Using PBEsol in GPAW 26.7.0, we calculate the formation energy of 11 crystals that contain hafnium one at a time until one reaches -2.139 eV/atom, within 0.090 eV/atom. For every candidate, the mean atomic mass is known in advance and is given in the following table.

```
candidate   structure  mean atomic mass (u)
HfWGe2O8         Cmm2                    53
Hf2ZnPd       Heusler                   132
ScHf2Nb          Pmm2                   124
HfMo5N6          C2/m                    62
HfTeF2         P4/mmm                    86
ZrHf5N6O3          Cm                    74
HfSnPb2S6        Amm2                    90
Hf2TiSiO8       I-4m2                    47
HfMn2        P6_3/mmc                    96
ZrHf2PdSi4         Pm                    83
SrCaHfRuO6        I-4                    50
```

Within crystals that contain hafnium, earlier results link a higher mean atomic mass to a higher formation energy in most cases, which offers a guide for the search.

Starting with Hf2TiSiO8, we obtain a formation energy of -3.209 eV/atom.

That falls short of the target, which points to a higher mean atomic mass. The next candidate is ZrHf2PdSi4 (83 u), and it yields -0.685 eV/atom.

From a linear estimate based on the last two results, the target should lie at a mean atomic mass near 62 u. The nearest remaining candidate, HfMo5N6 at 62 u, gives -0.769 eV/atom.

As the value is too high, the next candidate should have a lower mean atomic mass. For SrCaHfRuO6, with 50 u, the calculation gives -2.614 eV/atom.

A linear estimate from the last two results suggests a mean atomic mass near 53 u. The closest remaining candidate is HfWGe2O8, with 53 u, which yields -2.146 eV/atom.

Since this result falls within the tolerance, this is the crystal that was sought, found after five runs.